## Target minimum direct gap within crystals that contain lead

Target: a minimum direct gap of 3.44 eV within 0.10 eV, among 13 crystals that contain lead. Each candidate is calculated in turn with HSEsol in VASP 6.6.1. Prior structure relaxation: PBEsol.

The candidates with their known mean atomic mass:

| candidate | structure | mean atomic mass (u) |
|---|---|---|
| SrTi2PbO6 | Fm-3m | 49 |
| HgPb2SeS2 | P3m1 | 126 |
| PbTiO3 | R3m | 61 |
| MgFePbH6 | F-43m | 33 |
| HfTiPb2O6 | R3m | 74 |
| CdPbTeSe | P3m1 | 132 |
| BaPb2P2 | P-3m1 | 123 |
| Hf2SiPbO8 | I-4m2 | 60 |
| PbF2 | fluorite | 82 |
| TiSnPb2S6 | Amm2 | 77 |
| MgZn2Pb3Te6 | P3m1 | 129 |
| PbSe | rock salt | 143 |
| Pb2SeS | P-4m2 | 131 |

Earlier results for crystals that contain lead show that a higher mean atomic mass mostly goes with a smaller minimum direct gap. This guides the choice of candidates. For TiSnPb2S6, the first candidate, minimum direct gap is 2.20 eV. Since the target is undershot, the next candidate is Hf2SiPbO8, whose mean atomic mass is lower at 60 u, and it returns 3.80 eV. Linear estimate: mean atomic mass of about 64 u. Closest remaining candidate PbTiO3 (61 u) gives 3.42 eV. Close enough to 3.44 eV, so this is the crystal sought.